At which biaxial strain in the (11-20) plane does the density of In6Ni3Ag (P3m1) reach 9.05 g/cm³, within 0.02 g/cm³? Calculations with PBEsol in VASP 6.6.1 answer this. Only the settings -3.6, -2.4, -1.2 and 0 % are available for a run, and the search stays within them.

Starting at 0 %, we find 8.81 g/cm³.

The current result is too low. Since stretching a crystal usually lowers its density, the next run moves to -1.2 %, which gives 8.93 g/cm³.

The last two runs, joined by a straight line, point to about -2.4 %. At -2.4 %, the nearest available setting, we find 9.05 g/cm³.

With this value inside the tolerance, no further run is needed.